### Mean nearest-neighbour distance of In2AsP (P-4m2) as a function of biaxial strain in the (001) plane

For In2AsP (P-4m2), we searched for the biaxial strain in the (001) plane at which the mean nearest-neighbour distance equals 2.579 Å to within 0.002 Å, using PET-MAD-S 1.6+D3(BJ) as implemented in UPET 0.3.1. Runs could be performed only at -1.2, 0, +1.2 and +2.4 %.

The search begins at 0 %, with a result of 2.573 Å. At this point the value is too low. It is known that stretching a crystal usually moves its atoms apart. Following this, we chose +2.4 %, which gives 2.591 Å.

Fitting a straight line to the last two points gives an estimate of about +0.8 %. The next run is at the nearest available setting, +1.2 %, and gives 2.582 Å. Settings 0 % and +1.2 % are adjacent, and their results enclose the target of 2.579 Å. Neither is close enough, however. The best available choice is +1.2 %, which gives 2.582 Å. Drawing a straight line between the two results, one would expect the target near +0.8 %.

All of the runs described in this section are summarized below, in the sequence in which they were performed.

| strain (%) | mean nearest-neighbour distance (Å) |
|---|---|
| 0 | 2.573 |
| 2.4 | 2.591 |
| 1.2 | 2.582 |